Calculations with PBEsol in CP2K are used to identify which of 15 crystals of space group I-4m2 has an effective hole mass of 2.54 mₑ, to within 0.10 mₑ. They are done one candidate at a time. The table below lists the minimum direct gap of every candidate, taken from earlier calculations.

| candidate | minimum direct gap (eV) |
|---|---|
| AlGa2SbP2 | 0.37 |
| Ga2InAsP2 | 0.51 |
| YTaO4 | 3.14 |
| NbSi2BiO8 | 1.01 |
| YTaGe2O8 | 3.49 |
| Al2InN3 | 1.70 |
| AlGa2P2N | 0.56 |
| Lu2H2C | 1.39 |
| Hf2SiSnO8 | 3.43 |
| HfTiO4 | 2.51 |
| LuScTa2O8 | 3.98 |
| Zn5TeSe4 | 0.85 |
| Al2InAsP2 | 1.58 |
| HfSi2GeO8 | 1.51 |
| GaB2PN2 | 0.78 |

For crystals of space group I-4m2, earlier results indicate that a larger minimum direct gap mostly goes with a larger effective hole mass, and the choice of candidates is guided by this.

1. Starting with Zn5TeSe4, the effective hole mass is found to be 0.20 mₑ.
2. This is too low, so a crystal with a larger minimum direct gap is chosen next: Hf2SiSnO8, with a minimum direct gap of 3.43 eV. It gives 3.10 mₑ.
3. According to a straight line through the last two points, the target lies at a minimum direct gap of about 2.93 eV. The remaining candidate closest to this is YTaO4 (3.14 eV), giving 2.73 mₑ.
4. Too high. We move to a smaller minimum direct gap and take HfTiO4, whose minimum direct gap is 2.51 eV. The result is 2.51 mₑ.

Since this is within the tolerance, this crystal is the one that was looked for.